Among 10 single layers, we looked for a crystal whose electron affinity came to 4.1 eV, to within 0.1 eV, running HSE06 in VASP for one candidate at a time. We did not relax the structures in these runs. That had been done beforehand with PBEsol.

The table below gave the band gap for every candidate, taken from earlier calculations.

```
candidate   band gap (eV)
GeP                 2.383
HfSn3Se8            0.628
NiI2                2.289
AlP                 3.230
CoF2                5.068
CdGeCl6             4.125
ZrTiSnS6            1.593
Zr2Sn2SeS7          1.030
Bi6Te6SeS2          1.513
Sb2PICl2            1.538
```

Earlier work on single layers had shown that a larger band gap mostly meant a smaller electron affinity, so we chose accordingly. First up was Zr2Sn2SeS7. Its electron affinity was 6.0 eV. With the result above the target, we chose AlP, which had a larger band gap at 3.230 eV, and got 2.6 eV. We drew a straight line through the last two points, which hit the target at a band gap of about 2.259 eV. The closest remaining candidate was NiI2 (2.289 eV), and it came out at 3.9 eV. The value was too low. Next came ZrTiSnS6, a crystal with a smaller band gap (1.593 eV), and it gave 5.3 eV. We stopped the search without a match. Going by the rule that guided it and what we had already computed, the band gap had to land between 1.593 eV and 2.289 eV to reach 4.1 eV. No candidate we hadn't tried yet sat in that window. Of everything we ran, NiI2 came closest, with 3.9 eV.